I search for the biaxial strain in the (001) plane that gives MnCu3 (Pmmm) a volume per atom of 11.554 Å³, within 0.040 Å³. The runs use PBEsol in VASP. The available runs cover -3, -1.5, 0, +1.5 and +3 %, with nothing in between.

I start at 0 % and get 11.773 Å³. So far the value comes out too high. I choose -3 % next because stretching a crystal usually gives it more volume, and it gives 11.387 Å³.

Drawing a straight line through the last two results, I expect the target near -1.7 %. I run the nearest available setting, -1.5 %, and get 11.561 Å³. It falls within the tolerance, which ends the search after three runs.